**Screening crystals that contain magnesium for a given band gap**

This section describes how I searched 11 crystals that contain magnesium for a band gap of 3.6 eV (within 0.1 eV), computing the band gap for each candidate in turn with HSE06 in VASP. The crystal structures had been relaxed with r2SCAN before these calculations.

Each candidate's mean atomic mass is known in advance, as shown in the table below.

```
candidate,mean atomic mass (u)
MgAl2AgAu2 (P-3m1),96.68
MgZn3Te4 (P-43m),91.36
MgCd2O3 (P-3m1),49.52
Mg3Sb2 (Pn-3m),63.29
MgZn3O4 (Pc),35.56
MgZn5Se6 (Pmm2),68.75
Mg4PbSe2S3 (I4mm),55.85
Mg2FeH6 (Fm-3m),12.28
MgH2 (Pa-3),8.77
MgSb2O6 (Cmmm),40.42
MgAlGaO4 (Cm),26.43
```

I picked the next candidate using a trend seen in earlier results for crystals that contain magnesium, where those with a higher mean atomic mass mostly have a smaller band gap. The band gap of Mg4PbSe2S3, the first candidate, is 1.6 eV. Because this is too low, I picked MgH2 next, with a lower mean atomic mass (8.77 u). The calculation yields 3.6 eV. With this result, the crystal meets the target value 3.6 eV, and no further candidates were needed.